## Searching crystals that contain oxygen for a wanted refractive index

The question is which of 9 crystals that contain oxygen has a refractive index of 2.129, within 0.020. It is answered by calculating the refractive index of the candidates one by one, with PBE in VASP. For each candidate, the band gap has been calculated before. The values are as follows.

```
candidate   structure  band gap (eV)
Ba2LiReO6       Fm-3m           1.83
Li4GeO4          Cmcm           4.14
ScAl2GaO6       P-3m1           3.22
K2TaNbO6        Fm-3m           1.78
LaScBi2O6          R3           3.04
LiScN2O7           C2           2.06
Li2ZrAlBO6        R3m           3.14
Sr2ZrHfO6      P4/mmm           3.43
CaTi2SnO6        Amm2           1.79
```

In earlier results for crystals that contain oxygen, crystals with a larger band gap mostly showed a lower refractive index. Candidates are therefore picked with this trend in mind. To begin with, the refractive index of LaScBi2O6 is calculated. It is 2.412. The result lies above the target. For this reason Li4GeO4 is taken next, as its band gap is larger (4.14 eV). A value of 1.721 is obtained. From the last two results, a straight line suggests a band gap of about 3.49 eV. The candidate closest to this is Sr2ZrHfO6, with 3.43 eV, and a value of 2.115 is found. This result lies within the tolerance, and the search among the crystals is stopped here after three runs.